### Adjustment of biaxial strain in the (001) plane for a prescribed band gap of ScAl2GaN4 (P-42m)

The biaxial strain in the (001) plane at which the band gap of ScAl2GaN4 (P-42m) comes to 2.96 eV, within 0.01 eV, is sought. Calculations were performed with PBEsol in VASP 6.6.1. No settings other than -1.6, -0.8, 0, +0.8 and +1.6 % were considered in the calculations.

The first run, at -1.6 %, gives 3.02 eV. The extreme setting used first gave too high a value. Consequently, only the settings on one side were left to be tried, and the run with -0.8 % followed, yielding 2.99 eV. The last two runs, joined by a straight line, place the target at about 0.00 %. At 0 %, the nearest setting available, 2.96 eV is obtained. The deviation from the target is within the tolerance. The search was therefore closed.

For reference, all runs are collected below in the order in which they were performed.

| strain (%) | band gap (eV) |
|---|---|
| -1.6 | 3.02 |
| -0.8 | 2.99 |
| 0 | 2.96 |